The question is at which biaxial strain in the (0001) plane the density of Al2O3 (R3m) reaches 3.68 g/cm³, within 0.01 g/cm³. Calculations with PBE in Quantum ESPRESSO 7.5 answer it. The available settings are limited to -3, -2, -1 and 0 %.

A first calculation at 0 % yields 3.62 g/cm³. At this point the value is too low. The relevant fact is that stretching a crystal usually lowers its density. This points to -2 % as the next setting. The run gives 3.73 g/cm³. The last two runs define a straight line. That line meets the target at about -1.1 %. The next run is at the nearest available setting, -1 %, and gives 3.68 g/cm³. That meets the target of 3.68 g/cm³. No further runs are needed.

The following table collects every run described so far. The rows follow the order of the calculations.

| strain (%) | density (g/cm³) |
|---|---|
| 0 | 3.62 |
| -2 | 3.73 |
| -1 | 3.68 |